I looked for the strain along [100] under uniaxial stress that gives InCuSeS (Pmm2) a volume per atom of 22.30 Å³, allowing 0.01 Å³ either way. The calculations use PBEsol in VASP. The available runs cover -2.25, -1.5, -0.75 and 0 % and nothing in between.

The first run, at -0.75 %, gives 22.35 Å³. With the value too high, I used what is known from physics: stretching a crystal usually gives it more volume. That pointed me to -2.25 %, and the run gave 22.23 Å³. The linear estimate from the last two points is -1.38 %. I take -1.5 % as the nearest available setting. It gives 22.29 Å³. That is within the tolerance, so I ended the search here after three runs.